**Crystals that contain nitrogen: search for a prescribed maximum zone-centre phonon frequency without LO shift**

Calculations with MACE-MPA-0 in MACE 0.3.16 are carried out on 13 crystals that contain nitrogen, one at a time, to find one with a maximum zone-centre phonon frequency without LO shift of 527 cm⁻¹, within 20 cm⁻¹. The known values of mean atomic mass for the candidates are given below.

\begin{tabular}{lrr}
\hline
candidate & structure & mean atomic mass (u) \\
\hline
Zr3Hf4N7 & R-3m & 78 \\
Al5Ga2BN8 & P3m1 & 25 \\
TiNbMo2N4 & Pmmm & 49 \\
HfSi2GeN4O2 & P1 & 40 \\
Sc5In2N7 & C2/m & 39 \\
Sc5InN6 & P-6m2 & 35 \\
HfSiN2O & P2\_1 & 50 \\
TaN & rock salt & 97 \\
HfVCN & R3m & 64 \\
NbV5C3N3 & P3m1 & 35 \\
TiMo3N4 & R-3m & 49 \\
Zr2NbW3N6 & P3m1 & 76 \\
SiN2O7 & P6\_3/m & 17 \\
\hline
\end{tabular}

Among crystals that contain nitrogen, a higher mean atomic mass has mostly been found together with a lower maximum zone-centre phonon frequency without LO shift in earlier results, and the search is directed accordingly.

The first calculation is carried out for Zr3Hf4N7 and yields a maximum zone-centre phonon frequency without LO shift of 470 cm⁻¹. This is too low, so a crystal with a lower mean atomic mass is chosen next: Zr2NbW3N6, with a mean atomic mass of 76 u. It gives 521 cm⁻¹. Zr2NbW3N6 meets the target with 521 cm⁻¹, after two runs.